## Screening crystals of space group Cm for a target minimum direct gap

Task: find which of 10 crystals of space group Cm has a minimum direct gap of 0.7 eV, within 0.1 eV. The minimum direct gap is calculated for one candidate at a time, with PBE in GPAW. Before these calculations, the structures were relaxed with PBEsol. The search starts from the known mean atomic mass of each crystal, listed here.

```
candidate,mean atomic mass (u)
Al3Ga3InAs7,66.4
Al3Ga3InSb7,89.8
Ga4Sb2AsP,78.5
Sc2Sb2Te3S3,81.2
AlGaB2N4,21.8
AlGaO3,28.9
Al3GaO6,24.7
ScAl2InO6,31.0
Al3Ga3InP7,44.4
GaIn2As2P,80.0
```

Guide for the choice: among crystals of space group Cm, a higher mean atomic mass has mostly come with a smaller minimum direct gap in earlier results.

Ga4Sb2AsP is calculated first and gives 0.3 eV. The value falls short. A crystal with a lower mean atomic mass should help. Al3Ga3InP7, at 44.4 u, gives 1.7 eV. Linear estimate from the last two results: mean atomic mass near 68.8 u. Closest remaining candidate: Al3Ga3InAs7, at 66.4 u. Result: 0.9 eV. Summary after three runs: the wanted crystal should have a mean atomic mass from 66.4 u to 78.5 u. This estimate comes from the results and the search rule. No remaining candidate fits the interval. The best result was 0.9 eV, for Al3Ga3InAs7.